The task here is to pick out, from 11 crystals that contain barium, one with a volume per atom of 16.068 Å³ to within 0.100 Å³. The volume per atom is calculated one crystal after another, using r2SCAN in VASP.

Each candidate's mean atomic mass is already available. The list:

| candidate | structure | mean atomic mass (u) |
|---|---|---|
| Ba3SrNb2O9 | P-3m1 | 55.3 |
| Ba2HgGeO5 | Pmm2 | 69.8 |
| Ba2Ca2BiAsS | I4mm | 95.8 |
| Ba2SrSO6 | Fm-3m | 49.0 |
| BaSrPb2O6 | P4mm | 73.5 |
| BaSrHfSnO6 | P4/n | 61.8 |
| BaPd4O8 | R-3m | 53.2 |
| BaPbO3 | cubic perovskite | 78.5 |
| BaSrZrO4 | Cmcm | 54.3 |
| BaTi2SnO6 | P4/mmm | 44.8 |
| Ba4Zr5PbO15 | P4/mmm | 58.1 |

Earlier results for crystals that contain barium show that those with a higher mean atomic mass mostly have a larger volume per atom as well. That guides which candidate to try. BaTi2SnO6 goes first and comes out at 12.392 Å³. The result is below the target, so the next candidate should have a higher mean atomic mass. BaSrZrO4 has 54.3 u and comes out at 16.243 Å³. A linear estimate from the two most recent results suggests a mean atomic mass of approximately 53.9 u. The nearest remaining candidate is BaPd4O8, with 53.2 u, which yields 16.038 Å³. Done. BaPd4O8 comes out at 16.038 Å³, within range of 16.068 Å³. That took three runs.